**Finding a crystal with a given maximum gap near the Fermi level among zinc-doped crystals**

We have 12 zinc-doped crystals. We look for one with a maximum gap near the Fermi level of 0.6 eV, within 0.1 eV. Each candidate is calculated separately with r2SCAN, using the unnamed plane-wave code.

Start with what is known. Earlier calculations give the following distances to the site's neighbours for the candidates.

| candidate | crystal structure | defect | mean distance to neighbours (Å) |
|---|---|---|---|
| GaAgSe2 | I-42d | Zn-doped, cell of 40 atoms | 2.4424 |
| GaIn3AsP3 | Cm | Zn-doped, cell of 32 atoms | 2.4071 |
| BaMgF4 | Cmc2_1 | Zn-doped, cell of 24 atoms | 2.0380 |
| Sc2Ge2Te4Se | Cm | Zn-doped, cell of 36 atoms | 2.9647 |
| CdSiP2 | I-42d | Zn-doped, cell of 32 atoms | 2.3481 |
| BiFeO3 | R3c | Zn-doped, cell of 30 atoms | 2.2106 |
| Ga3InAs4 | P-43m | Zn-doped, cell of 32 atoms | 2.4566 |
| Li2ScInO4 | I-4m2 | Zn-doped, cell of 32 atoms | 2.1240 |
| Sr2NbAlO6 | Fm-3m | Zn-doped, cell of 40 atoms | 1.9855 |
| CdHgS2 | Pna2_1 | Zn-doped, cell of 32 atoms | 2.3604 |
| Al5In3N8 | Pm | Zn-doped, cell of 32 atoms | 2.0321 |
| GaAlN2 | P3m1 | Zn-doped, cell of 32 atoms | 1.9893 |

Among zinc-doped crystals, a larger distance to the site's neighbours mostly goes with a smaller maximum gap near the Fermi level. This is known from earlier results, and it guides our choice.

1. Start with Zn-doped BiFeO3. Its maximum gap near the Fermi level is 1.2 eV.
2. We are too high. A crystal with a larger distance to the site's neighbours should help. Zn-doped CdHgS2 has 2.3604 Å and gives 0.9 eV.
3. By a linear estimate, the target needs a distance to the site's neighbours of about 2.5102 Å. The nearest crystal left is Zn-doped Ga3InAs4, with 2.4566 Å. Its value is 0.6 eV.

This crystal meets the target of 0.6 eV. We stop after three runs.